### Finding the pressure that gives NaNO2 (Imm2) the wanted minimum direct gap

We want to find the pressure at which NaNO2 (Imm2) has a minimum direct gap of 2.37 eV, within 0.02 eV. The runs are done with AM05 in ABINIT 10.8.3. Keep in mind that the geometries come from a PBEsol relaxation carried out beforehand. Keep in mind that calculations are available only at 0, 2.5, 5 and 10 GPa, so the answer has to be one of these settings.

At 0 GPa, the first calculation yields 2.54 eV. Result of the first run, at an extreme setting: too high. Settings on one side are therefore excluded, and 5 GPa is run next. It gives 2.36 eV. The result lies within the tolerance, and we are done. An interpolation between the calculated points puts the exact value of 2.37 eV at roughly 4.72 GPa.